Matching a required band gap within a set of crystals of space group Pm

A band gap of 0.797 eV, with a tolerance of 0.090 eV, is to be found among 11 crystals of space group Pm. Each candidate is calculated separately with PBEsol in ABINIT 10.8.3. The following table lists the previously calculated volume per atom of each candidate.

| candidate | volume per atom (Å³) |
|---|---|
| Ga2In2SbAs2P | 26.041 |
| Al3GaSb2As2 | 25.825 |
| Zn3CdTe2Se2 | 26.385 |
| Si2GeSnO8 | 9.258 |
| ScAl2InN4 | 12.408 |
| AlGa2InSb3P | 27.878 |
| MgZn3O4 | 11.803 |
| Cd4SeS3 | 25.564 |
| NaNbO3 | 12.360 |
| SiGeSn2O8 | 10.375 |
| AlGa3As2P2 | 21.441 |

For crystals of space group Pm, earlier results show that a larger volume per atom mostly goes with a smaller band gap. This was used to guide the choice.

1. For AlGa2InSb3P, taken as the first candidate, 0.000 eV is obtained.
2. Too low a value is obtained, so the search moves to a smaller volume per atom. AlGa3As2P2, at 21.441 Å³, gives 1.207 eV.
3. A linear estimate from the last two results places the target near a volume per atom of 23.628 Å³. The closest remaining candidate is Cd4SeS3, at 25.564 Å³, which gives 0.830 eV.

This crystal is thus the one that was sought, found after three runs.